This part records a search among 11 crystals of space group Imm2 for an effective electron mass of 0.257 mₑ, within 0.030 mₑ. Each candidate was calculated on its own with PBEsol in VASP 6.6.1.

From earlier calculations I already have the band gap of every candidate. They are listed here:

```json
[
  {"candidate": "Al3BiAs2", "band gap (eV)": 0.6},
  {"candidate": "SiGe2SnO8", "band gap (eV)": 1.8},
  {"candidate": "GaB2N3", "band gap (eV)": 2.8},
  {"candidate": "Si2SnPbO8", "band gap (eV)": 1.2},
  {"candidate": "MgZn2Te3", "band gap (eV)": 1.5},
  {"candidate": "Zn2SiH2O5", "band gap (eV)": 3.2},
  {"candidate": "BaCaTi2O6", "band gap (eV)": 2.3},
  {"candidate": "LaAl2BiO6", "band gap (eV)": 2.9},
  {"candidate": "BaGe6N8", "band gap (eV)": 2.9},
  {"candidate": "Mg5SeS4", "band gap (eV)": 2.8},
  {"candidate": "Rb2Al2As2O7", "band gap (eV)": 3.5}
]
```

I chose candidates using a trend from earlier results for crystals of space group Imm2. Within this group, a larger band gap is mostly accompanied by a larger effective electron mass.

The search began with Si2SnPbO8, which gave an effective electron mass of 0.223 mₑ.

The result was below the target, so the next run was MgZn2Te3, with its larger band gap of 1.5 eV. It gave 0.111 mₑ.

Against the rule of thumb, MgZn2Te3 took the value further from the target. The band gap evidently does not decide everything, but I continued the search. Since the result was too low, the next candidate needed a larger band gap. I chose SiGe2SnO8, with 1.8 eV, and got 0.254 mₑ.

This crystal is the one I was looking for, so the search ends here.